Goal: find, among 10 crystals that contain sulfur, a crystal whose maximum zone-centre phonon frequency without LO shift is 566.0 cm⁻¹ within 20.0 cm⁻¹. Calculations use PET-MAD-S 1.6 in UPET 0.3.1, one candidate at a time.

Mean nearest-neighbour distances for each candidate, from earlier calculations:

```
candidate	mean nearest-neighbour distance (Å)
NaHgAsS3 (Cc)	2.3863
BeHgS2 (P-4m2)	2.2536
LaYNi2S6 (P4/mmm)	2.4020
Re3MoTe4S4 (R3m)	2.4920
ZnS (rock salt)	2.5301
Zn5TeSe2S2 (R3m)	2.4020
YGeSbS4 (I-4m2)	2.7201
Be3CdSeS3 (Amm2)	2.2108
CdCu3SeS3 (Amm2)	2.3029
CdSnSeS (P4/mmm)	2.8567
```

Earlier results for crystals that contain sulfur show that those with a larger mean nearest-neighbour distance mostly have a lower maximum zone-centre phonon frequency without LO shift. This guides the choice among the candidates.

1. First candidate: CdCu3SeS3, with a maximum zone-centre phonon frequency without LO shift of 314.7 cm⁻¹.
2. Below target, so the next pick is Be3CdSeS3, whose mean nearest-neighbour distance, 2.2108 Å, is smaller. Result: 579.8 cm⁻¹.

That matches the target within tolerance, and the search ends with this crystal.